Going through crystals that contain manganese for one with the wanted maximum atomic spin moment

Task: among 11 crystals that contain manganese, find one with a maximum atomic spin moment of 3.161 μB to within 0.050 μB. Candidates are calculated one after another with vdW-DF in SIESTA 5.4.2. The structures used here were relaxed with PBEsol first.

The table below gives the density of states near the Fermi level of each candidate, taken from earlier calculations.

| candidate | DOS within 0.2 eV of the Fermi level (states/eV per atom) |
|---|---|
| MnFeNi6 (P4/mmm) | 0.715 |
| MnNi3 (Cu3Au type) | 1.030 |
| MnFeNi3Pt3 (Pmm2) | 0.674 |
| MnFeNi3Pd3 (Pmm2) | 0.694 |
| MnFeCo3Ni3 (P-4m2) | 1.115 |
| Mn2FeNi3 (P4mm) | 1.349 |
| MnFePd6 (P4/mmm) | 0.677 |
| MnFePt6 (P4/mmm) | 0.803 |
| MnFeSeS (R3m) | 0.444 |
| MnInNiAu (F-43m) | 0.570 |
| MnFeCo3Ni3 (Pmm2) | 1.185 |

Earlier work on crystals that contain manganese suggests a rule of thumb: where the density of states near the Fermi level is higher, the maximum atomic spin moment is mostly smaller. We follow it here.

Starting with MnFeNi3Pd3: 3.556 μB.

Since the value exceeds the target, the next candidate is MnNi3, whose density of states near the Fermi level is higher at 1.030 states/eV per atom. Its result is 3.154 μB.

So this crystal is the one the search was after. Done after two runs.